### Screening crystals of four elements by band gap

Target: a band gap of 3.43 eV, within 0.10 eV. The candidates are 13 crystals of four elements. We run r2SCAN calculations in the unnamed code, one crystal after another.

Each candidate comes with a known mean atomic mass, shown here.

| candidate | mean atomic mass (u) |
|---|---|
| AlGa4Sb3As2 (Cm) | 82.1 |
| AlInCu2O4 (P-3m1) | 41.6 |
| RbGaSbH (P3m1) | 69.5 |
| InCdSbS (R3m) | 95.3 |
| LaPt2B2C (I4/mmm) | 93.8 |
| YSc2InN4 (R3m) | 43.7 |
| SiGe2SnO8 (C2) | 35.0 |
| Gd4BiSbN4 (P4/mmm) | 101.6 |
| Ga3InSbAs3 (Cm) | 83.8 |
| ZrRuPb2O6 (Fm-3m) | 70.3 |
| TiZn2GeO6 (R3) | 34.7 |
| KEuCu5Pd5 (Cmm2) | 86.7 |
| TiSnPb2O6 (P4mm) | 67.7 |

The choice is guided by earlier results for crystals of four elements. They show that a higher mean atomic mass mostly comes with a smaller band gap.

1. First up is LaPt2B2C, with a band gap of 0.00 eV.
2. The result is below the target. The next candidate should have a lower mean atomic mass. We take SiGe2SnO8, whose mean atomic mass is 35.0 u, and get 3.66 eV.
3. A linear estimate from the last two points suggests a mean atomic mass near 38.7 u. The closest remaining crystal is AlInCu2O4, at 41.6 u. The result is 1.03 eV.

The mean atomic mass range left open by the search is 35.0 u to 41.6 u. This range follows from the results so far and the rule used to pick candidates. There are no untried candidates inside it. The search therefore ends here, after three runs. Of the crystals tried, SiGe2SnO8 came closest with 3.66 eV.